The biaxial strain in the (001) plane is varied until the calculated density of TiO (C2/m) comes within 0.010 g/cm³ of 5.189 g/cm³. All runs use PET-MAD-S 1.6 in UPET. The setting can take only the values -3, -2, -1 and 0 %, and no others are available for calculation.

At 0 %, the first run yields 4.981 g/cm³.

At this stage the result was too low. It is known that stretching a crystal usually lowers its density. Accordingly, the search moved to -1 %, where the calculated value was 5.049 g/cm³.

A linear estimate from the last two runs places the target near -3.1 %. The closest available setting is -3 %, which gives 5.185 g/cm³.

This satisfies the tolerance. In total the search comprised three runs.